The question is which biaxial strain in the (110) plane gives TiH2 (I4/mmm) a maximum zone-centre phonon frequency without LO shift of 1286 cm⁻¹, within a tolerance of 2 cm⁻¹. Each step is a calculation with PET-OMat-S, carried out in UPET 0.3.1. Runs are available at -1, -0.5, 0, +0.5 and +1 % and at no other settings.

A first calculation at 0 % yields 1307 cm⁻¹. Too high, then. With just one result there is no telling which way to turn, so the search tries +0.5 % next and obtains 1291 cm⁻¹.

The last step went the right way but not far enough, so the next run goes further, to +1 %. It gives 1280 cm⁻¹. The search closes without a match. The target of 1286 cm⁻¹ lies between the results for +0.5 % and +1 %, two adjacent settings, but both miss by more than the tolerance allows. Of the pair, +0.5 % comes nearest with 1291 cm⁻¹. Interpolating linearly between them puts the target at about +0.73 %.